So here's the problem: for ZrSnSe2S2 (C2), what strain along [010] under uniaxial stress gives a minimum direct gap of 0.944 eV, to within 0.005 eV? We'll work it out with optB88-vdW calculations in SIESTA. One thing to keep in mind: the structures were relaxed beforehand with a different method, PBE. We can only run the calculation at a fixed set of settings, namely -3, -1.5, 0, +1.5 and +3 %.

We start at −3 % and get 1.016 eV. So the opening run was at the edge of the range, and it gave too high a value. There is no room to go further out, which means every remaining candidate is on one side. We take 0 % next and get 0.971 eV. Using a straight line through the two latest runs, we'd expect the target at about +1.8 %. We run the nearest setting, +1.5 %, and get 0.943 eV. This result is within the tolerance, which ends the search.